A target elastic constant C11 among crystals that contain antimony

Among 10 crystals that contain antimony, find one with an elastic constant C11 of 150 GPa to within 6 GPa. Each candidate needs its own MACE-MPA-0 calculation in MACE.

The table shows the volume per atom for every candidate, taken from earlier calculations.

\begin{tabular}{lrr}
\hline
candidate & structure & volume per atom (Å³) \\
\hline
FeCu3Sb2 & P4mm & 16.0 \\
BiSb7 & R3m & 33.0 \\
SnSbPS6 & R3 & 22.2 \\
Nb2SbC & P6\_3/mmc & 16.1 \\
CsSbO3 & cubic perovskite & 14.7 \\
AlSb & zinc blende & 29.9 \\
LaAgBiSb & P4/nmm & 27.9 \\
LaCd2SbO6 & R-3 & 14.6 \\
AlSbP2 & R3m & 26.1 \\
Ga3Sb2P & I-4m2 & 26.5 \\
\hline
\end{tabular}

Earlier work on crystals that contain antimony helps here. In those crystals, the elastic constant C11 mostly falls as the volume per atom rises. So we pick candidates accordingly.

1. The first candidate is AlSbP2. Its elastic constant C11 comes out at 69 GPa.
2. The result is below the target. We move to Nb2SbC, with a smaller volume per atom of 16.1 Å³. Its result is 276 GPa.
3. A straight line through the last two results puts the target at a volume per atom of about 22.2 Å³. Of the candidates left, SnSbPS6 comes nearest, at 22.2 Å³, and it gave 83 GPa.

The search ends here without a match. The results so far and the rule behind the search suggest that the wanted crystal should have a volume per atom between 16.1 Å³ and 22.2 Å³. None of the untried candidates falls in that range. The closest result was that of SnSbPS6, at 83 GPa.